## Selecting among sheets that contain carbon by density of states near the Fermi level

This part of the data set looks for a crystal among 12 sheets that contain carbon whose density of states near the Fermi level is 0.21 states/eV per atom, to within 0.01 states/eV per atom. Candidates are calculated one after the other with rev-vdW-DF2 in VASP.

Earlier calculations supply the mean nearest-neighbour distance of the candidates, and the table below gathers these values.

| candidate | form | mean nearest-neighbour distance (Å) |
|---|---|---|
| Pb3SeC | 2 layers | 2.67 |
| Si3SnPbC3 | single layer | 2.06 |
| B2TeC | turned 180°, B over B | 1.80 |
| Si2Pb3C3 | 2 layers | 2.05 |
| SiSnPbC | 3 layers | 2.21 |
| Ge2PbC3 | 2 layers | 1.96 |
| VInGeC | 2 layers | 2.32 |
| Si4Ge2SnC3 | 2 layers | 2.04 |
| Si2SnC3 | single layer | 1.84 |
| Si4SnPbC4 | single layer | 2.03 |
| Ti2Te2C | 2 layers | 2.38 |
| Ge2C3 | single layer | 1.81 |

Earlier results for sheets that contain carbon show that those with a larger mean nearest-neighbour distance mostly have a higher density of states near the Fermi level, and this guided the choice of candidates.

1. The first candidate is Si3SnPbC3, which gives 0.23 states/eV per atom.
2. Being above the target, this calls for a smaller mean nearest-neighbour distance. The next candidate is therefore Si4SnPbC4, whose mean nearest-neighbour distance of 2.03 Å leads to 0.18 states/eV per atom.
3. The result is too low. A crystal with a larger mean nearest-neighbour distance is chosen next, namely Si2Pb3C3, with 2.05 Å, and the calculation gives 0.20 states/eV per atom.

This crystal is therefore the one the search was looking for, found after three runs.